**Search over the strain along [010] under uniaxial stress for a target uniaxial stress of W2MoSeS5 (Cm)**

At which strain along [010] under uniaxial stress does the uniaxial stress of W2MoSeS5 (Cm) come to −4.6 GPa, within 0.4 GPa? This is determined with PET-MAD-S 1.6+D3(BJ) in UPET. Calculations are available for -2, -1, +1 and +2 % only.

A first run at −1 % gives −2.2 GPa.

The result is too high, and more stretching needs more tensile stress. The next setting is therefore −2 %, for which −4.6 GPa is obtained.

This result lies within the tolerance, so no further runs are made.